Worked example: choosing from crystals that contain tin by volume per atom

Which of 11 crystals that contain tin has a volume per atom of 14.1 Å³, to within 0.7 Å³? The volume per atom is calculated with LDA in CP2K, one candidate at a time.

The table lists the candidates together with their mean atomic masses, which are already known.

| candidate | structure | mean atomic mass (u) |
|---|---|---|
| Si8GeSn3 | Cm | 54 |
| SnPbTe2 | Pmm2 | 145 |
| SnCO4 | P4/nbm | 32 |
| Si3SnC2 | Cmc2_1 | 38 |
| Sn3P2N2 | P2_1/m | 64 |
| ZrSnSe4 | C2/m | 88 |
| Cu2ZnSnSe4 | I-4 | 78 |
| SnSeS | P-3m1 | 77 |
| SnAs | I4mm | 97 |
| SnSb2Te4 | R-3m | 125 |
| GeSnSb4Te4S4 | Cm | 94 |

We are guided by earlier results for crystals that contain tin: within this group, a higher mean atomic mass mostly goes with a larger volume per atom.

The first candidate is Cu2ZnSnSe4, whose volume per atom comes out at 22.1 Å³. The result is above the target. The next candidate should have a lower mean atomic mass, and Si3SnC2, at 38 u, gives 13.6 Å³. This is the crystal we were looking for, so the search ends here.